From 9 films with (11-20) faces that contain phosphorus, a crystal with a work function of 5.70 eV, within 0.06 eV, was sought. Each candidate was calculated individually with PBEsol in GPAW 26.7.0. For each candidate, the mean nearest-neighbour distance was already available from earlier calculations and is listed here.

```
candidate          crystal structure                   film  mean nearest-neighbour distance (Å)
SrZrPI(11-20)                    R3m                  6.1 Å                               2.7448
ZnGeAsP(11-20)                   R3m                  5.9 Å                               2.3198
Al2SbP(11-20)                    R3m                  6.2 Å                               2.4252
B3AsP2(11-20)                   P3m1                  4.9 Å                               1.9404
Sc5In5P4N6(11-20)                  –  8 Å, P at the surface                               2.2551
ZnSiP2(11-20)                    R3m                  5.7 Å                               2.2326
V2PSe(11-20)                       –  7 Å, P at the surface                               2.3636
ScAl2P3(11-20)                 P-6m2                  7.2 Å                               2.4202
BeGeAsP(11-20)                   R3m                  5.6 Å                               2.2197
```

Earlier results for films with (11-20) faces that contain phosphorus had shown a tendency for those with a larger mean nearest-neighbour distance to have a smaller work function, and the search made use of this.

A first calculation for SrZrPI(11-20) yielded a work function of 2.59 eV. Since the value fell short of the target, the next candidate had a smaller mean nearest-neighbour distance. This was BeGeAsP(11-20) (2.2197 Å), which gave 5.44 eV. The value was below the target. A crystal with a smaller mean nearest-neighbour distance, B3AsP2(11-20) at 1.9404 Å, was calculated next and yielded 5.73 eV. This value agreed with the target of 5.70 eV within the tolerance, and the crystal was taken as the one sought.